Calculations with r2SCAN in VASP are used to find the thickness of a film with (100) faces at which the work function of HfSi (Pnma) equals 2.69 eV within 0.01 eV. Runs are restricted to 3.4, 6.8, 10.2 and 13.7 Å, and the search is confined to these settings.

A first run at 6.8 Å yields 2.77 eV. That is too high, and one run does not show which way to go, so a second run follows at 3.4 Å. It gives 3.02 eV. The result moved off, so 10.2 Å is tried on the other side, giving 2.69 eV. That result is within the tolerance, and the search stops after three runs.

For reference, the runs described so far are listed below in the order of their execution.

| thickness (Å) | work function (eV) |
|---|---|
| 6.8 | 2.77 |
| 3.4 | 3.02 |
| 10.2 | 2.69 |